We looked for a crystal among 9 crystals that contain scandium whose band gap is 2.8 eV, within 0.1 eV, calculating one candidate at a time using PBEsol in Quantum ESPRESSO 7.5.

The table lists the mean nearest-neighbour distance of the candidates, as obtained in earlier calculations.

\begin{tabular}{lrr}
\hline
candidate & structure & mean nearest-neighbour distance (Å) \\
\hline
ScAlB2N4 & Pm & 1.652 \\
ScAlTl2F8 & I4/mmm & 2.040 \\
ScBiO3 & Pnma & 2.137 \\
LiScNbS4 & P2/m & 2.483 \\
ScNbSi4 & F222 & 2.587 \\
ScSbS2 & C2/c & 2.554 \\
ScZn2CuS4 & I-42m & 2.314 \\
ScGaN2 & I4\_1/amd & 2.067 \\
ScZn2 & I4/mmm & 2.704 \\
\hline
\end{tabular}

Within crystals that contain scandium, the mean nearest-neighbour distance and the band gap have mostly moved in opposite directions in earlier results: a larger mean nearest-neighbour distance, a smaller band gap. That helps decide where to look.

The search begins with ScAlTl2F8, which gives 4.3 eV.

The result lies above the target. We therefore moved to a larger mean nearest-neighbour distance and tried ScZn2CuS4 (2.314 Å), which gives 1.6 eV.

A straight line through the last two results puts the target at a mean nearest-neighbour distance of about 2.192 Å. Of the crystals left, ScBiO3 comes nearest (2.137 Å), and it gives 2.8 eV.

That settles it. This crystal is the one looked for, after three runs in total.